**Picking a crystal with a set electron affinity from films that contain zinc**

Among 16 films that contain zinc, which one reaches an electron affinity of 4.5 eV, within 0.1 eV? Candidates are calculated one by one with PBEsol in VASP. Structures came from an earlier relaxation with PBE.

Based on earlier calculations, the candidates have the following band gap:

```
candidate         crystal structure                     film  band gap (eV)
ZnCdO2(11-20)                   R3m                    6.9 Å            0.9
Mg3Zn4Cd2O9(010)                  –  15 Å, Cd at the surface            0.8
ZnSe(10-10)                wurtzite                    7.0 Å            1.8
ZnBeO2(110)                   I-42d                    9.1 Å            2.6
ZnGeN2(010)                  Pna2_1                   13.0 Å            1.5
ZnWO4(010)                     P2/c                    5.8 Å            3.3
MgZn2O3(010)                      –  15 Å, Zn at the surface            1.5
ZnGeP2(110)                   I-42d                    5.8 Å            0.3
ZnTe(11-20)                wurtzite                   10.9 Å            1.8
ScZnInO4(11-20)                 R3m                    8.6 Å            1.7
ZnBe3TeSe2S(010)                 Cm                   15.2 Å            1.6
Zn3TeSeS(11-20)                P3m1                    4.1 Å            2.5
ZnHg4Se5(11-20)                 R3m                    8.7 Å            0.7
Mg3ZnO4(11-20)                 R-3m                    7.6 Å            1.3
ZnS(11-20)                      R3m                    7.7 Å            2.5
MgZnO2(010)                    C2/m                    7.6 Å            0.7
```

Earlier results for films that contain zinc show that those with a larger band gap mostly have a smaller electron affinity, which helps guide the choice.

The first candidate is Mg3ZnO4(11-20), and its electron affinity comes out as 3.4 eV. The value falls short, so the choice falls on ZnHg4Se5(11-20), which has a smaller band gap of 0.7 eV. It gives 4.8 eV. Based on a straight line through the previous two results, a band gap of about 0.8 eV should do it. That makes Mg3Zn4Cd2O9(010) (0.8 eV) the best choice left, and it gives 4.6 eV. This crystal matches 4.5 eV within tolerance, which ends the search.